# Adjusting the biaxial strain in the (100) plane to set the strain normal to the plane of MnFeNi2 (Pmmm)

Calculations at the PBE level in SIESTA 5.4.2 were used to locate the biaxial strain in the (100) plane at which MnFeNi2 (Pmmm) attains a strain normal to the plane of -1.329 %, to within 0.200 %. Runs can be carried out only at -2, -1, +1 and +2 %, with no intermediate settings.

The search starts at +1 % with a result of -0.727 %.

So far the value is too high. It is known that a crystal that is stretched in a plane usually gets thinner across it, and the search therefore continues with +2 %, for which we obtain -1.322 %. Since this is within the tolerance, the search is complete after two runs.